This section determines the shear strain between [001] and [110] at which the minimum direct gap of Cu3N (ReO3 type) reaches 2.215 eV, within 0.020 eV, using M06 calculations in VASP 6.6.1. The geometries used here come from an earlier relaxation with r2SCAN. Calculations are available only at the settings 0, +1.8, +3.6 and +5.4 %.

The first run, at 0 %, gives 2.593 eV. The value from the first run, made at the end of the available range, is too high. The search accordingly moves to the settings that remain on one side, beginning with +1.8 %, which gives 2.514 eV.

The value moved toward the target without reaching it, and the search continues further at +5.4 %, which gives 2.224 eV. The setting +5.4 % satisfies the target, giving 2.224 eV. In total, three runs were made.